To find out at which thickness of a film with (001) faces the work function of TiSi2 (Fddd) equals 3.750 eV within 0.006 eV, a series of PBEsol runs was made in VASP. Keep in mind that results exist only at 6.4, 8.5, 10.6 and 12.8 Å.

The first run, at 8.5 Å, gives 3.776 eV. This is too high. A single run can't tell us which way to move, so the next run is at 10.6 Å, giving 3.753 eV. That is within the tolerance, so the search stops here.